The question addressed here is which biaxial strain in the (11-20) plane gives SiC (R3m) an in-plane stress of -7.14 GPa, to within 1.00 GPa. Runs are carried out with EDIP in LAMMPS. Only the settings -3, -1.5, +1.5 and +3 % are available for these runs.

The first run, at +3 %, gives 13.62 GPa.

It is known that more stretching needs more tensile stress. With the present value too high, the search therefore moves to -1.5 %, which returns -7.49 GPa.

That lies within tolerance of the target of -7.14 GPa, and the search stops after two runs.